The thickness of a hydrogen-capped film with (110) faces giving an ionisation energy of 5.056 eV ± 0.004 eV for SiC (zinc blende) is sought. Runs are made with PBE in VASP 6.6.1. Runs are possible only at the following settings: 6.2, 9.3, 12.4 and 15.5 Å.

Run 1, at 12.4 Å: 5.065 eV. This is too high. The direction is not known from one run, so a second run is made at 15.5 Å. It gives 5.055 eV. The value is within the tolerance, and the search was stopped here, after two runs.